This section determines the biaxial strain in the (001) plane that brings the band gap of KLaZr2O6 (I-42m) to 3.475 eV within 0.010 eV. The calculations use PBE in VASP 6.6.1. We can run the calculation only at -0.8, 0, +0.8 and +1.6 %.

The search opens with a run at +0.8 %. It yields 3.562 eV. We are above the target but cannot yet tell which way to move, so we calculate at +1.6 % as well. This gives 3.481 eV. Here the result reaches the target of 3.475 eV within the tolerance, and the search ends.